## Selection of crystals that contain nickel by formation energy

The question addressed here is which of 13 crystals that contain nickel has a formation energy of -0.22 eV/atom, within 0.03 eV/atom. The formation energy is calculated for one candidate at a time with r2SCAN in GPAW 26.7.0. The following table lists the candidates together with their mean atomic mass, which is already known.

| candidate | structure | mean atomic mass (u) |
|---|---|---|
| NiSnO3 | R3c | 45.1 |
| Ni2BiAs | P-6m2 | 100.3 |
| Co2NiTe4 | spinel | 98.1 |
| Y3Al3Ni2Pd | P-6 | 63.5 |
| Al8CoNi4Ag | P2/m | 44.1 |
| NbNi6Mo | P-6m2 | 67.6 |
| CoNiAu2Sn4 | P2/m | 123.3 |
| Ni2SeS | R3m | 57.1 |
| Hf3NiSi4 | Pm | 88.3 |
| Co3NiSi2 | Pm | 48.6 |
| NiPtRu2 | Pmmm | 114.0 |
| CoNi4Pt2RuSi8 | Cm | 63.1 |
| NiAu | R-3m | 127.8 |

For crystals that contain nickel, the mean atomic mass and the formation energy have been found to rise together in most cases, which informs the selection of the next candidate.

1. The first candidate is Y3Al3Ni2Pd, and its formation energy comes out at -0.73 eV/atom.
2. Since the value falls short of the target, the search turns to a crystal with a higher mean atomic mass, namely Co2NiTe4 (98.1 u). The result is -0.21 eV/atom.

With this value the search is complete, as this crystal meets the requirement.